The question is which of 13 crystals of space group Pnma has a mean nearest-neighbour distance within 0.030 Å of 2.471 Å. Calculations with PBE in the unnamed code are made for one candidate after another.

For all candidates, the mean atomic mass is known in advance. It is listed in the following table.

| candidate | mean atomic mass (u) |
|---|---|
| PtSi | 112 |
| IrSi | 110 |
| BaCl2 | 69 |
| BiSbSe3 | 114 |
| NaCaAsO4 | 29 |
| Ni3Sn2 | 83 |
| CrAs | 63 |
| CdF2 | 50 |
| TiB | 29 |
| NaMnAsO4 | 31 |
| NiSi | 43 |
| Fe3C | 45 |
| PdSi | 67 |

The choice of candidates rests on earlier results for crystals of space group Pnma. In these, the mean nearest-neighbour distance is mostly larger where the mean atomic mass is higher.

Beginning with TiB, the calculated mean nearest-neighbour distance is 2.082 Å. A result that is too low calls for a higher mean atomic mass. The candidate CrAs has 63 u. It yields 2.473 Å. The target was 2.471 Å, and this result lies within the tolerance. This crystal is therefore the one that was sought.